The question is which biaxial strain in the (001) plane gives HfNb3O8 (Immm) a volume per atom of 11.49 Å³, with a tolerance of 0.03 Å³. Runs with PBEsol in VASP settle it. The setting must come from the list -2.4, -1.6, -0.8 and 0 %, as these are the only values at which a run is possible.

The search opens with a run at 0 %. It yields 11.85 Å³. So far the value is too high. Given that stretching a crystal usually gives it more volume, the search turns to -0.8 %, where the calculation yields 11.71 Å³.

A linear estimate from the last two runs places the target near -2.06 %. We run at -2.4 %, the closest available setting, and obtain 11.43 Å³. The results at -2.4 % and -0.8 % bracket the target. We therefore calculate at -1.6 %, between them, and find 11.57 Å³. The settings -2.4 % and -1.6 % are neighbours, and the target 11.49 Å³ lies between their results, yet neither result falls within the tolerance. The closer of the two is -2.4 %, with 11.43 Å³. A straight line between the two results reaches the target at about -2.06 %.